At which pressure does the Fermi velocity of ZrNbCN (R3m) reach 6.562 ×10⁵ m/s within 0.010 ×10⁵ m/s? Determined by calculations with PBE in VASP. Of all settings, only 0, 2.5, 5 and 10 GPa can be used for runs.

Starting at 0 GPa, the result is 6.496 ×10⁵ m/s.
With the value from the extreme setting too low, the search moves inward to 2.5 GPa, which gives 6.566 ×10⁵ m/s.
The search is complete after two runs, as this result lies within tolerance.
The setting for exactly 6.562 ×10⁵ m/s, interpolated between runs, is about 2.36 GPa.